Among 12 crystals that contain gallium, we seek an effective hole mass of 0.87 mₑ, within 0.05 mₑ. Each trial is one LDA calculation in FLEUR. A separate method, PBE, was used to relax the structures first.

Start from band gap, known for each candidate from earlier calculations.

| candidate | band gap (eV) |
|---|---|
| LaYGa2O6 (P4/mmm) | 2.9 |
| GaBAs2 (P-4m2) | 0.3 |
| YGa2N3 (P-3m1) | 1.0 |
| YGaO3 (R-3c) | 3.6 |
| Ga2O3 (R-3c) | 2.3 |
| ScGa2N3 (P6_3mc) | 2.1 |
| Y2GaInN4 (I-4m2) | 1.4 |
| GaAlP2 (P-4m2) | 1.5 |
| GaAlAs2 (P-4m2) | 0.6 |
| GaInO3 (R3c) | 1.4 |
| GaN (zinc blende) | 1.6 |
| GaB3P4 (P-43m) | 0.4 |

Earlier results for crystals that contain gallium show band gap and effective hole mass mostly rising together: a larger band gap, a larger effective hole mass. The next candidate is chosen accordingly.

First, GaAlP2. Its effective hole mass comes out as 0.25 mₑ. To bring the value up, we choose a larger band gap. LaYGa2O6 has 2.9 eV and gives 0.84 mₑ. This is the one looked for. It agrees with 0.87 mₑ within the tolerance.